A band gap to order: choosing from crystals that contain titanium

My aim was a crystal with a band gap of 3.2 eV, within 0.1 eV, chosen from 10 crystals that contain titanium. I calculated each candidate's band gap in turn with WC in SIESTA 5.4.2. For each candidate, the mean nearest-neighbour distance is known from earlier calculations. Here are the values.

\begin{tabular}{lrr}
\hline
candidate & structure & mean nearest-neighbour distance (Å) \\
\hline
TiZn & CsCl type & 2.6771 \\
TiSnO4 & I4\_1/a & 1.9076 \\
LiTi & P4/nmm & 2.7639 \\
Ba2TiVO6 & P4/mmm & 2.1257 \\
Ti3N2O3 & Cmc2\_1 & 1.9236 \\
Ti2GaMo & P4/mmm & 2.7104 \\
TiVO4 & Cmmm & 1.9221 \\
Ti2GeO6 & C222 & 1.7817 \\
Sr2HfTiO6 & Amm2 & 2.0842 \\
TiCoBi & half-Heusler & 2.5845 \\
\hline
\end{tabular}

Earlier results offer a useful hint for crystals that contain titanium. Those with a larger mean nearest-neighbour distance mostly have a smaller band gap, so I chose with that in mind.

First up is Ti2GeO6, with a band gap of 3.7 eV. That is too high, so next comes a crystal with a larger mean nearest-neighbour distance: Ti3N2O3, with 1.9236 Å. It gives 1.7 eV. Drawing a straight line through the last two results, I expect the target near a mean nearest-neighbour distance of 1.8172 Å. The closest candidate left is TiSnO4, at 1.9076 Å, which gives 1.9 eV. The window I ended up with runs from 1.7817 Å to 1.9076 Å. That is where the mean nearest-neighbour distance of the crystal I wanted ought to fall, given the rule I followed and the numbers from three runs. But none of the candidates I had yet to try has a mean nearest-neighbour distance inside it. The closest was Ti2GeO6, at 3.7 eV.